Searching bismuth-doped crystals that contain phosphorus for a given change in volume per atom

The task is to pick, from 8 bismuth-doped crystals that contain phosphorus, a crystal whose change in volume per atom is 0.80 %, within 0.08 %. The change in volume per atom is computed with PBE in VASP 6.6.1, one candidate after another. Here is the distance to the site's neighbours for each candidate, taken from earlier calculations:

```
candidate,crystal structure,defect,mean distance to neighbours (Å)
Ba3Zn3P2TeO14,P321,"Bi-doped, cell of 46 atoms",2.0135
SnP,P-3m1,"Bi-doped, cell of 36 atoms",2.7661
MoP,WC type,"Bi-doped, cell of 36 atoms",2.6568
In3SbP2,P3m1,"Bi-doped, cell of 24 atoms",2.8656
InP,rock salt,"Bi-doped, cell of 32 atoms",2.8391
Sb2AsPO10,C2,"Bi-doped, cell of 28 atoms",2.1370
Mg4P2Se,P4/mmm,"Bi-doped, cell of 28 atoms",2.8489
CdSnP2,R3m,"Bi-doped, cell of 28 atoms",2.7922
```

To choose the next candidate, it helps that for bismuth-doped crystals that contain phosphorus a larger distance to the site's neighbours has mostly gone with a smaller change in volume per atom in earlier results.

1. The first candidate is Bi-doped MoP, with a change in volume per atom of 2.78 %.
2. The value is above the target. A crystal with a larger distance to the site's neighbours is needed, so I took Bi-doped In3SbP2 (distance to the site's neighbours of 2.8656 Å), and it gives 0.85 %.

This crystal matches the target within tolerance, which ends the search.